**Finding the strain along [0001] under uniaxial stress at which BN (P6_3/mmc) reaches a target uniaxial stress**

The uniaxial stress of BN (P6_3/mmc) depends on the strain along [0001] under uniaxial stress. Runs with rev-vdW-DF2 in VASP 6.6.1 are used to find where it comes to -0.268 GPa, within 0.050 GPa. Runs can only be done at -1.5, -0.75, +0.75 and +1.5 %. Nothing in between is available.

We start at +0.75 % and obtain 0.258 GPa.
We know that more stretching needs more tensile stress. With the value so far too high, the next setting to try is -0.75 %. It gives -0.285 GPa.
This meets the tolerance, which ends the search after two runs.
For exactly -0.268 GPa, interpolation between the runs suggests about -0.703 %.